## Finding the share of Au replaced by Ag that gives MgAu (CsCl type) a chosen bulk modulus

We want to find the share of Au replaced by Ag at which MgAu (CsCl type) has a bulk modulus of 88.77 GPa, give or take 1.00 GPa. To do so, we run calculations with PBEsol in VASP. The calculations can only be carried out at a fixed set of settings, namely 0, 25, 50, 75 and 100 %.

We begin at 75 %, which gives 78.35 GPa. Since the result lies below the target and one run says nothing about the trend, a second run follows at 100 %. The result is 72.65 GPa.

Following a straight line through the latest two runs leads to roughly 29 %. At 25 %, the closest setting, the value is 88.98 GPa. The target of 88.77 GPa has now been reached closely enough, and the search finishes after three runs.